**Finding the biaxial strain in the (010) plane that gives Li2GeO3 (Cmc2_1) a chosen maximum zone-centre phonon frequency without LO shift**

At which biaxial strain in the (010) plane does the maximum zone-centre phonon frequency without LO shift of Li2GeO3 (Cmc2_1) reach 812.65 cm⁻¹, to within 0.40 cm⁻¹? We answer this with r2SCAN calculations in the unnamed plane-wave code. The set of possible settings is limited to -0.5, 0, +0.5 and +1 %.

The search begins with a run at 0 %, which gives 809.92 cm⁻¹. The result lies too low. A single run shows no direction, so we add one at -0.5 %, giving 812.74 cm⁻¹. That is close enough to the target of 812.65 cm⁻¹, and the search stops. Between the runs, exactly 812.65 cm⁻¹ is reached at about -0.484 %, by interpolation.